We search for the pressure that brings the band gap of SiC (wurtzite) to 2.200 eV, within 0.007 eV, using PBE calculations in PySCF. Before the calculations, each structure was relaxed with PBEsol. Only the settings 0, 5, 10 and 20 GPa are accessible to the calculations.

We start at 0 GPa and obtain 2.340 eV. With the value of the first run too high at the extreme setting, the search can proceed in one direction only. It continues with 5 GPa, giving 2.302 eV. By linear estimate from the last two runs, the target lies at about 18.4 GPa. The run at 20 GPa, the nearest setting available, gives 2.201 eV. The result meets the target of 2.200 eV within tolerance, so the search stops here, after three runs.